## Tuning the density of states near the Fermi level of HfN (rock salt) by share of N replaced by C

This run series determines the share of N replaced by C at which the density of states near the Fermi level of HfN (rock salt) reaches 0.26 states/eV per atom, within 0.01 states/eV per atom. Each run is a PBE calculation in VASP. The available settings are limited to 0, 25, 50, 75 and 100 %.

The first run is at 50 %. It gives 0.22 states/eV per atom. Since the value is too low, the setting has to change. Which way to change it is unknown after one run. The run at 75 % gives 0.18 states/eV per atom. A straight line through the last two runs reaches the target at about 25 %. The nearest available setting is 25 %. The run at 25 % gives 0.26 states/eV per atom. The result matches the target of 0.26 states/eV per atom within the tolerance. No further runs are needed.